# Finding a crystal with a target work function among films with (010) faces that contain silicon

This search goes through 10 films with (010) faces that contain silicon to find one whose work function is 4.749 eV, within 0.050 eV. Candidates are run one at a time with PBEsol in VASP.

Earlier calculations give the mean nearest-neighbour distance of each candidate, listed in the table below.

| candidate | crystal structure | film | mean nearest-neighbour distance (Å) |
|---|---|---|---|
| Ti2SiGe(010) | C2/m | 7.3 Å | 2.61 |
| HfMoSi(010) | Pnma | 6.9 Å | 2.55 |
| HfPtSi2(010) | Pmc2_1 | 20.4 Å | 2.53 |
| YTaSi2(010) | Pmc2_1 | 15.9 Å | 2.57 |
| TaNbW2Si8(010) | Cmm2 | 12.0 Å | 2.55 |
| HfTaSi(010) | Pnma | 7.2 Å | 2.62 |
| PdSi(010) | Pnma | 5.1 Å | 2.38 |
| TiSi2(010) | Fddd | 8.2 Å | 2.49 |
| TiNiSi(010) | Pnma | 3.6 Å | 2.33 |
| CoNi2Si3(010) | – | 10 Å, Co at the surface | 2.29 |

For films with (010) faces that contain silicon, earlier results suggest that the work function is mostly smaller when the mean nearest-neighbour distance is larger. The choice of candidates follows this trend.

First up is HfPtSi2(010), with a result of 3.475 eV. Too low, so we choose a smaller mean nearest-neighbour distance. The next candidate is CoNi2Si3(010) (2.29 Å), which gives 4.993 eV. A straight line through the last two results puts the target at a mean nearest-neighbour distance of about 2.33 Å. Of the candidates left, TiNiSi(010) comes nearest (2.33 Å), and it gives 4.532 eV. At this point the search has run out of useful candidates. Based on what we have computed and on the rule we followed, the wanted crystal should have its mean nearest-neighbour distance somewhere between 2.29 Å and 2.33 Å. None of the remaining candidates does. The closest we came was TiNiSi(010), with 4.532 eV.